# Looking among films with (010) faces that contain arsenic for a given ionisation energy

The question is which of 8 films with (010) faces that contain arsenic has an ionisation energy of 4.93 eV, within 0.02 eV. We calculate the ionisation energy one candidate at a time, with PBE+D3(BJ) in SIESTA 5.4.2. Before these calculations, the structures had been relaxed with a different method, PBE. The following table lists the band gap for each candidate, taken from earlier calculations.

```
candidate        crystal structure    film  band gap (eV)
Ga3AlAs4(010)                   Cm  10.2 Å           0.90
GaIn2Sb2As(010)                 Cm   9.0 Å           0.89
Al4SbAsP2(010)                  Cm   8.1 Å           1.12
Ga5Sb2As3(010)                  Cm   6.3 Å           0.29
Al2GaAsP2(010)                Imm2  17.8 Å           1.01
In5As2P3(010)                   Cm   8.6 Å           1.18
Ca4LiGaAs4(010)                 Cm   8.5 Å           0.54
AlGa2Sb2As(010)               Imm2   4.3 Å           1.18
```

In earlier results for films with (010) faces that contain arsenic, the band gap and the ionisation energy mostly rise together: a larger band gap tends to come with a higher ionisation energy. This informs which candidate we take.

The search begins with GaIn2Sb2As(010), whose ionisation energy turns out to be 4.61 eV.

We are below the target, so we move to a larger band gap and take Al4SbAsP2(010) (1.12 eV). The result is 5.17 eV.

The straight line through the two most recent results meets the target at a band gap near 1.02 eV. So Al2GaAsP2(010) is next, at 1.01 eV, and it gives 5.19 eV.

With Al2GaAsP2(010), the value went the wrong way despite the rule of thumb. Evidently the band gap is not the only factor, and the search goes on. We are above the target, so we move to a smaller band gap and take Ga3AlAs4(010) (0.90 eV). The result is 4.93 eV.

This crystal satisfies the requirement, and we can stop after four runs.